Band gap of GaIn4Sb3As2 (Cm) as a function of share of In replaced by Al

HSE06 calculations with VASP locate the share of In replaced by Al giving GaIn4Sb3As2 (Cm) a band gap of 1.16 eV (tolerance 0.03 eV). The calculations use structures previously relaxed with r2SCAN. The accessible settings are restricted to 37.5, 50, 87.5 and 100 %.

The run at 37.5 % returns 0.51 eV. The opening run at an extreme setting came out too low, which leaves settings on one side only. At 50 %, the value is 0.58 eV. The step went the right way but not far enough, so 100 % follows. It gives 1.15 eV. With this result within tolerance, the search for 1.16 eV ends.